### Screening crystals of three elements for effective electron mass

Which of 9 crystals of three elements has an effective electron mass of 0.213 mₑ, within 0.020 mₑ? The effective electron mass is calculated with r2SCAN+rVV10 in VASP, one candidate at a time. Structures used here come from an earlier relaxation with r2SCAN. For each candidate, the minimum direct gap is known from earlier calculations:

| candidate | structure | minimum direct gap (eV) |
|---|---|---|
| ZrWO5 | I4mm | 1.8 |
| SnPbO3 | cubic perovskite | 3.2 |
| K3SiF7 | P4/mbm | 7.1 |
| ZnSiO3 | Imm2 | 3.2 |
| Al2CO | P-4m2 | 1.7 |
| KAsF6 | R-3 | 6.4 |
| K2SnBr6 | P2_1/c | 2.2 |
| Mg2TaN3 | C2/m | 1.9 |
| NaCdSb | P4/nmm | 0.4 |

Earlier results for crystals of three elements show that those with a larger minimum direct gap mostly have a larger effective electron mass. This trend guided the choice of candidates.

The first candidate is K2SnBr6, with an effective electron mass of 0.639 mₑ. With the value too high, the next candidate is NaCdSb, with a smaller minimum direct gap (0.4 eV). It yields 0.202 mₑ. The search ends with NaCdSb: its value of 0.202 mₑ meets the target after two runs.